Finding a crystal with a chosen bulk modulus among crystals that contain silicon

The target is a bulk modulus of 203.38 GPa, within 6.00 GPa. The candidates are 12 crystals that contain silicon. One candidate at a time is calculated with LDA in SIESTA.

The table below lists one value per candidate. That value is the volume per atom, taken from earlier calculations.

```
candidate             volume per atom (Å³)
SiSn (P6_3mc)                       26.567
MgSiAs2 (I-42d)                     23.009
Ag2HgSiTe4 (I-42m)                  29.479
SiC (R-3m)                          10.822
LiCo2Si (Heusler)                    9.599
Mg8Si3Ge (Pm-3m)                    20.906
SiSn (zinc blende)                  26.601
Zn2SiSnP4 (I-4)                     20.120
MgSiN2 (I-42d)                      10.432
HfTaSi2 (P4/mmm)                    17.083
SiC (P6_3mc)                        10.267
Pd2Si (antifluorite)                14.717
```

The choice of candidate follows a rule for crystals that contain silicon. In earlier results, a larger volume per atom mostly came with a lower bulk modulus.

The first candidate is SiC (P6_3mc). Its bulk modulus comes out as 226.64 GPa.

This is above the target. The next candidate should have a larger volume per atom. The choice is Pd2Si (14.717 Å³), which gives 195.67 GPa.

The result falls short. Next comes SiC (R-3m), with a smaller volume per atom of 10.822 Å³. The calculation gives 204.91 GPa.

This crystal is the one that was looked for.